### Finding the biaxial strain in the (001) plane that gives YSc3In2N6 (Amm2) a chosen volume per atom

This section looks for the biaxial strain in the (001) plane that gives YSc3In2N6 (Amm2) a volume per atom of 11.77 Å³, allowing a tolerance of 0.02 Å³. The calculations were carried out with PET-OMAD-S in UPET 0.3.1. In practice, runs were possible at the following settings and no others: -3.6, -2.4, -1.2 and 0 %.

Starting at −1.2 % gives a value of 12.03 Å³.

It is known that stretching a crystal usually gives it more volume. As the result up to this point was too high, this pointed towards −3.6 %, which gave 11.77 Å³. The result is within the tolerance of the target, so the search finished after two runs.